### Band gap of ZrTiO4 (P2_12_12) as a function of pressure

Which pressure gives ZrTiO4 (P2_12_12) a band gap of 2.81 eV, to within 0.01 eV? Calculations with PBEsol in the unnamed plane-wave code are used to find out. Consider only -2, -1, 0, 0.7, 3 and 10 GPa, since runs at any other setting are not possible here.

Start with −1 GPa. The result is 2.76 eV. Too low. To learn which way to move, a second run follows at 0.7 GPa, giving 2.80 eV. The value is accepted. In total, two runs were made.